For In2S3 (Cc), we seek the share of S replaced by Se at which the maximum zone-centre vibration frequency equals 301.6 cm⁻¹ within 6.0 cm⁻¹, using PBEsol calculations in the unnamed code. For reference, the available settings are 0, 33.3, 66.7, 83.3 and 100 %, and no others.

We begin at 33.3 %, which gives 323.7 cm⁻¹. This is too high. One run does not show which way to go, so a second run is made at 66.7 %. It gives 318.5 cm⁻¹. The value moved toward the target but did not reach it. Going further, to 83.3 %, gives 302.1 cm⁻¹. The result meets the target within the tolerance, which ends the search after three runs.